This study identifies, by calculation, the pressure required for the mean nearest-neighbour distance of HfSi2GeO8 (Imm2) to equal 1.805 Å within 0.002 Å. All runs use SevenNet-l3i5 as implemented in SevenNet. No settings other than 0, 5, 10 and 20 GPa were included in the calculations.

At 20 GPa, the first run returns 1.780 Å. The result to date is too low. It is established that pressure usually brings the atoms closer together, so the search continues with 10 GPa, for which a value of 1.797 Å is obtained. A linear estimate from the two latest runs gives approximately 5.3 GPa. Running at the nearest available setting, 5 GPa, yields 1.806 Å. This value meets the target within the tolerance, and no further calculations are required.